Which of 11 crystals that contain indium has a formation energy of -0.54 eV/atom, within 0.02 eV/atom? To answer this, we calculate the formation energy with PBE in the unnamed code, one candidate at a time. For each candidate, the volume per atom is known from earlier calculations:

```
candidate   structure  volume per atom (Å³)
GaIn3As2P2        R3m                  26.5
Ga3InAs4           Cm                  25.1
GaInAg9Bi        P3m1                  19.3
In2PO5            P-1                  13.1
AlGaInAs3        Imm2                  25.5
ScGa2InN4          Pm                  13.4
In4SbAsP2          Cm                  29.6
In3AuSn4         C2/m                  28.8
In2GeTe2S2      I-4m2                  26.4
Ga3In2Sb5          C2                  32.5
AlIn2AsP2        P3m1                  25.4
```

Among crystals that contain indium, earlier results show a general pattern: where the volume per atom is larger, the formation energy is mostly higher as well. This helps guide the search.

The search starts with In3AuSn4, which gives 0.03 eV/atom. This is above the target. A smaller volume per atom should help. GaInAg9Bi has a volume per atom of 19.3 Å³, and its result is 0.02 eV/atom. This is too high, so a crystal with a smaller volume per atom comes next: In2PO5, with 13.1 Å³. It gives -1.83 eV/atom. As the value falls short of the target, a crystal with a larger volume per atom is chosen next. This is ScGa2InN4, at 13.4 Å³, and the result is -0.55 eV/atom. With this result the search ends: this crystal is the one that was looked for.